Searching among indium-doped crystals that contain oxygen for a chosen change in volume per atom

This section searches 11 indium-doped crystals that contain oxygen for one with a change in volume per atom of 2.86 %, to within 0.10 %. Candidates are calculated one at a time with PBEsol in VASP 6.6.1. The distance to the site's neighbours of each candidate, known from earlier calculations, is listed in the table below.

```
candidate,crystal structure,defect,mean distance to neighbours (Å)
ZnO,P4_2/mnm,"In-doped, cell of 32 atoms",2.0903
ZnCr2O4,I4_1/amd,"In-doped, cell of 28 atoms",2.0782
MgSe2O5,Pbcn,"In-doped, cell of 32 atoms",2.0521
HfCdO3,R3c,"In-doped, cell of 30 atoms",2.1641
RbKSn2O3,R-3m,"In-doped, cell of 28 atoms",2.1003
SiGeSn2O8,Cmmm,"In-doped, cell of 24 atoms",2.1086
CdH2O2,Cm,"In-doped, cell of 30 atoms",2.2187
ZnCdSnO4,Imma,"In-doped, cell of 28 atoms",2.1967
Zn2GeSnO6,R3,"In-doped, cell of 40 atoms",2.0823
MgGa2O4,Imma,"In-doped, cell of 28 atoms",2.1409
Co3O4,Fd-3m,"In-doped, cell of 28 atoms",2.1224
```

Earlier results for indium-doped crystals that contain oxygen indicate that a larger distance to the site's neighbours mostly goes together with a smaller change in volume per atom. The choice of candidates was based on this. For In-doped HfCdO3, the first candidate, the change in volume per atom is 1.03 %. Since the result lies below the target, the next candidate should have a smaller distance to the site's neighbours. This is In-doped ZnO, with 2.0903 Å, and its calculation gives 2.52 %. A straight line through the last two results puts the target at a distance to the site's neighbours of about 2.0735 Å. Of the remaining candidates, In-doped ZnCr2O4 comes nearest, with 2.0782 Å, and it gives 3.20 %. By a linear estimate from the last two runs, the target lies at a distance to the site's neighbours of about 2.0842 Å. The calculation for the nearest remaining candidate, In-doped Zn2GeSnO6 with 2.0823 Å, gives 2.87 %. This value meets the target within the tolerance, so this crystal is the one being looked for.